At what biaxial strain in the (0001) plane does the minimum direct gap of B2SbP (R3m) reach 1.203 eV, within 0.020 eV? Calculations with PBEsol in VASP 6.6.1 answer this. Only 0, +1, +2 and +3 % are open to calculation.

The first setting tried is +1 %. It yields 1.357 eV. This is too high. With a single run the direction is unknown, so we test +2 % and get 1.209 eV. This is within the tolerance. The search ends.